## A hunt through crystals of four elements for a given effective hole mass

The search covers 10 crystals of four elements. The goal is an effective hole mass of 2.1 mₑ, within 0.1 mₑ. One by one, candidates get a WC calculation in SIESTA. A separate method, PBE, was used earlier to relax the crystal structures.

Earlier calculations give the band gap of each candidate. The table lists them.

\begin{tabular}{lrr}
\hline
candidate & structure & band gap (eV) \\
\hline
CaCdC2O6 & R-3 & 3.26 \\
YSc3In2N6 & Cm & 0.90 \\
NaLiAl2O4 & Pc & 3.96 \\
Ba4Hf5PbO15 & P4/mmm & 3.25 \\
MgCd2Te2Se & P3m1 & 0.79 \\
AlGa5As2P4 & P3m1 & 0.46 \\
Ba3SrNb2O9 & P6\_3/mmc & 3.27 \\
La2YAl3O9 & P-3m1 & 3.14 \\
MgZn2CdO4 & P3m1 & 0.49 \\
Mg2ZnCdO4 & P4mm & 0.45 \\
\hline
\end{tabular}

Earlier results for crystals of four elements show a pattern. Those with a larger band gap mostly have a larger effective hole mass. This guides the choice of the next candidate.

For AlGa5As2P4, the first candidate, the effective hole mass is 0.2 mₑ. To bring the value up, we need a larger band gap. Ba3SrNb2O9 has 3.27 eV and gives 2.4 mₑ. A linear estimate puts the ideal band gap at about 2.89 eV. Among those left, La2YAl3O9 is nearest with 3.14 eV. It gives 0.8 mₑ. The result is below the target. We turn to a crystal with a larger band gap: CaCdC2O6, at 3.26 eV. Its result is 2.1 mₑ. This is the crystal the search was looking for.